### Selection from crystals that contain arsenic by band gap

Using B3PW91 in VASP, we calculate the band gap of 9 crystals that contain arsenic in sequence until one reaches 1.36 eV within 0.02 eV. Prior relaxation of the structures used r2SCAN. The following table gives the known mean atomic mass of every candidate.

```
candidate	mean atomic mass (u)
In2CuAsSe2 (I-4m2)	87.7
GaIn5As6 (P3m1)	91.1
AlIn4As5 (I-4m2)	86.1
InAs (wurtzite)	94.9
In3As2N (Cmc2_1)	84.7
In2CuAsTe2 (I-4m2)	103.9
In2AsP (I-42d)	83.9
Ga4SbAs3 (P6_3mc)	78.2
BAs (R-3m)	42.9
```

Prior data on crystals that contain arsenic link a higher mean atomic mass with a smaller band gap in most cases. This relation directs the search. We start with Ga4SbAs3, which gives 1.20 eV. Too low: the next candidate needs a lower mean atomic mass. BAs, at 42.9 u, yields 1.36 eV. No further candidates need to be examined, since this crystal meets the tolerance.